Goal: the pressure where TiCoGe (P-62m)'s mean nearest-neighbour distance comes to 2.417 Å, within 0.002 Å. Calculations are done with PBEsol in VASP. The choice of setting is limited to 0, 2.5, 5 and 10 GPa.

First run: 2.5 GPa. Result: 2.427 Å. At this point the value is too high. The next setting follows from a known fact: pressure usually brings the atoms closer together. So we take 5 GPa. This gives 2.417 Å. The value lies within the tolerance, so we stop.